## Which of the crystals that contain aluminium comes closest to a target Young's modulus

The question is which of 12 crystals that contain aluminium has a Young's modulus of 81 GPa, within 9 GPa. The Young's modulus is calculated with PET-MAD-S 1.6 in UPET, one candidate at a time. Here is the mean nearest-neighbour distance for each candidate, taken from earlier calculations:

\begin{tabular}{lr}
\hline
candidate & mean nearest-neighbour distance (Å) \\
\hline
AlRh (CsCl type) & 2.58 \\
Y2ScAlN4 (R3m) & 2.28 \\
TaAl5 (P-3m1) & 2.81 \\
Al4Rh3Ru (Im-3m) & 2.58 \\
Ti4AlSbC2 (P-6m2) & 2.32 \\
Sr2AlInSn2 (P6\_3mc) & 3.01 \\
Sc2Al2InN5 (R-3m) & 2.15 \\
Sc5AlN6 (P31m) & 2.05 \\
La3AlP (Pm-3m) & 3.00 \\
AlGa3TlP5 (R3m) & 2.38 \\
Mg4AlSb (R-3m) & 2.80 \\
Al2In3Sb3As2 (R3m) & 2.63 \\
\hline
\end{tabular}

Going by earlier results for crystals that contain aluminium, those with a larger mean nearest-neighbour distance mostly have a lower Young's modulus. This guides which one to try. Starting with Y2ScAlN4, the result is 263 GPa. To bring the value down, TaAl5 is next, as its mean nearest-neighbour distance is larger (2.81 Å). The result is 78 GPa. This crystal matches 81 GPa within tolerance, which ends the search.